# Tuning the minimum direct gap of Cs3TaO8 (I-42m) by biaxial strain in the (110) plane

This search looks for the biaxial strain in the (110) plane that gives Cs3TaO8 (I-42m) a minimum direct gap of 3.92 eV, with a tolerance of 0.01 eV. All runs use r2SCAN in GPAW 26.7.0. Runs are available only at -1.5, 0, +1.5 and +3 %.

The search starts at 0 %, which gives 3.97 eV. With the result too high and only one run so far, a second is made at −1.5 %: 4.02 eV.

A linear estimate from the last two results puts the target near +1.5 %. The closest setting is +1.5 %, which gives 3.92 eV. This is within the tolerance. The search ends after three runs.